At which biaxial strain in the (001) plane does the mean nearest-neighbour distance of WAsI (Pm) reach 2.6559 Å, within 0.0002 Å? To answer this, we ran rev-vdW-DF2 calculations in VASP. Keep in mind that results exist only at -4.5, -3, -1.5 and 0 %.

The search begins at -3 %, with a result of 2.6520 Å. So far the result is too low. We know that stretching a crystal usually moves its atoms apart, so the search moves to 0 %. That run gives 2.6563 Å. Since the target falls between the values at -3 % and 0 %, we try -1.5 %, which lies between the two, and get 2.6558 Å. This lands within the tolerance around the target of 2.6559 Å, so no further runs are needed.